This search goes through 16 crystals that contain zinc to find a Debye temperature of 277 K, within 7 K. We calculate the Debye temperature with PET-OMAD-S in UPET 0.3.1 for one crystal at a time.

Each candidate comes with a known mean atomic mass, as listed below:

```
candidate       structure  mean atomic mass (u)
Mg2Zn2Te3S             Pm                  74.3
Zn3BeSeS3            P3m1                  47.5
Y3ZnAg2             P-3m1                  91.3
MgZn8CdSe10            Pm                  72.5
MgZnTe2             P-4m2                  86.2
ZnSe             wurtzite                  72.2
Zn3TeS2             I-4m2                  64.6
Zn4Te3Se            P-43m                  90.4
LiZn3            P6_3/mmc                  50.8
Sr3Ca3ZnAu2Hg        Amm2                 104.3
NaZn3          Cu3Au type                  54.8
ZnCd2HgS4           P-4m2                  77.4
ZnAlRe2Mo2             Cm                 109.4
Zn4SiPb3As8            C2                  94.4
ZnWO4                P2/c                  52.2
Zn2CdSe2S           I-4m2                  72.2
```

Earlier results for crystals that contain zinc guide the search. In these crystals, the Debye temperature is mostly lower when the mean atomic mass is higher.

We begin with LiZn3 and obtain 330 K. The result lies above the target. We therefore turn to ZnSe, whose mean atomic mass of 72.2 u is higher, and obtain 275 K. The crystal thus fulfils the condition, and the search ends after two runs.